Looking through crystals that contain magnesium for a given minimum direct gap

Out of 12 crystals that contain magnesium, we look for one with a minimum direct gap of 0.806 eV, within 0.100 eV, and compute the minimum direct gap one candidate at a time with PBE+U in SIESTA 5.4.2. The structures we start from come out of an earlier relaxation with PBEsol, not with the method used here.

The table gives the mean atomic mass of each candidate, which we know from the start:

```json
[
  {"candidate": "Mg2GeO4 (P-3m1)", "mean atomic mass (u)": 26.5},
  {"candidate": "MgZnCo4O8 (F-43m)", "mean atomic mass (u)": 32.4},
  {"candidate": "Mg4TiSnO8 (F-43m)", "mean atomic mass (u)": 28.0},
  {"candidate": "MgMn2O4 (Fddd)", "mean atomic mass (u)": 28.3},
  {"candidate": "Mg4SiSnO8 (F-43m)", "mean atomic mass (u)": 26.6},
  {"candidate": "Mg2SnO4 (P-3m1)", "mean atomic mass (u)": 33.0},
  {"candidate": "MgZnIr4O8 (F-43m)", "mean atomic mass (u)": 70.5},
  {"candidate": "MgHfO3 (I4/mcm)", "mean atomic mass (u)": 50.2},
  {"candidate": "Mg2TiO4 (P-3m1)", "mean atomic mass (u)": 22.9},
  {"candidate": "Mg2SiO4 (P-3m1)", "mean atomic mass (u)": 20.1},
  {"candidate": "MgTiO3 (I4/mcm)", "mean atomic mass (u)": 24.0},
  {"candidate": "MgZnRh4O8 (F-43m)", "mean atomic mass (u)": 45.0}
]
```

If we look at earlier results for crystals that contain magnesium, a higher mean atomic mass mostly comes with a smaller minimum direct gap. We choose the next candidate with that in mind. We begin with Mg2TiO4 and get 4.476 eV. Too high. We move to a higher mean atomic mass and take MgZnIr4O8, whose mean atomic mass is 70.5 u. It gives 0.833 eV. So this is the crystal we are looking for, and we stop after two runs.